Here it is shown how one of 10 crystals of space group P3m1 that contain platinum can be found with a degree of spin polarisation near the Fermi level within 2.0 % of 59.5 %. Each calculation is made with PBEsol in VASP and covers a single candidate.

The table below gives the mean nearest-neighbour distance for each candidate, as obtained in earlier calculations.

```json
[
  {"candidate": "MnCuPt", "mean nearest-neighbour distance (Å)": 2.5864},
  {"candidate": "Co2PtRh", "mean nearest-neighbour distance (Å)": 2.5283},
  {"candidate": "Co5Ni4Pt", "mean nearest-neighbour distance (Å)": 2.4349},
  {"candidate": "CoNiPt2", "mean nearest-neighbour distance (Å)": 2.5067},
  {"candidate": "Fe2PdPt", "mean nearest-neighbour distance (Å)": 2.5967},
  {"candidate": "NiPdPt", "mean nearest-neighbour distance (Å)": 2.5739},
  {"candidate": "Co3NiPt", "mean nearest-neighbour distance (Å)": 2.3485},
  {"candidate": "Co2NiPt", "mean nearest-neighbour distance (Å)": 2.4552},
  {"candidate": "FeCoPt", "mean nearest-neighbour distance (Å)": 2.4911},
  {"candidate": "CoCu2Pt3", "mean nearest-neighbour distance (Å)": 2.5763}
]
```

The choice of candidates can be guided by earlier results for crystals of space group P3m1 that contain platinum. In those, the degree of spin polarisation near the Fermi level was mostly lower when the mean nearest-neighbour distance was larger.

1. A value of 65.5 % is obtained for CoNiPt2, the first candidate.
2. A larger mean nearest-neighbour distance should bring the value down, so NiPdPt is chosen, with 2.5739 Å. Its result is 58.5 %.

Since the result is close enough to the target, 59.5 %, this crystal is taken as the answer.